For WTeS (P-3m1), the number of layers is sought at which its minimum direct gap comes to 1.663 eV, within 0.004 eV, by means of PBE+D3(BJ) calculations performed with VASP. Calculations are available only at 1, 2, 3 and 5 layers, so the answer can be given only in terms of these settings.

The first setting tried is 1 layer, which gives 1.674 eV.

With the first run at one end of the range producing a value that was too high, only settings lying on one side were left to examine. Of these, 3 layers came next, and the result was 1.532 eV.

Because the results at 1 layer and 3 layers lie on either side of the target, 2 layers, a setting between the two, is chosen next, and it gives 1.663 eV.

Since this agrees with the target of 1.663 eV within the tolerance, no further runs are needed.